# Finding the strain along [110] under uniaxial stress that gives BeTe (zinc blende) a wanted volume per atom

At which strain along [110] under uniaxial stress does the volume per atom of BeTe (zinc blende) reach 21.98 Å³, within 0.03 Å³? We answer this with HSE06 calculations in the unnamed code. The choice is limited to -2.4, -1.2, 0, +1.2 and +2.4 %, the only settings at which runs can be made.

A first run at 0 % gives 22.30 Å³.

The value is too high. Since stretching a crystal usually gives it more volume, the next setting to try is -2.4 %, which gives 21.97 Å³.

The search is done: -2.4 % gives 21.97 Å³, close enough to 21.98 Å³. It took two runs.